This section finds, by PBEsol calculations in VASP, the share of K replaced by Cs at which the volume per atom of KI (rock salt) comes within 0.600 Å³ of 55.910 Å³. Calculations are available only at 0, 25, 50, 75 and 100 %.

The search begins at 0 % with a result of 43.145 Å³.

Run 1 was placed at a boundary setting and returned a value below the target. All remaining candidates lie on one side of it. The next run, at 25 %, returned 47.191 Å³.

The straight line through the previous two results meets the target at roughly 79 %, so the next run is at 75 %, the closest setting available. It gives 53.381 Å³.

A straight line through the last two results puts the target near 95 %. At 100 %, the nearest setting available, the value is 55.912 Å³.

This meets the target within the tolerance. No further runs were made.